The search determines the pressure at which the maximum zone-centre phonon frequency without LO shift of TiO2 (C2/m) reaches 833.3 cm⁻¹ to within 2.0 cm⁻¹, using PET-OMat-S calculations in UPET 0.3.1. The runs are restricted to 0, 2, 4 and 6 GPa.

The first run, at 4 GPa, gives 845.5 cm⁻¹. The result exceeds the target, and a single run fixes no direction, so a trial at 2 GPa is made, giving 833.1 cm⁻¹.

As this lies within the tolerance, no further runs are needed. The search took two runs. The exact target of 833.3 cm⁻¹ corresponds, by interpolation, to about 2.03 GPa.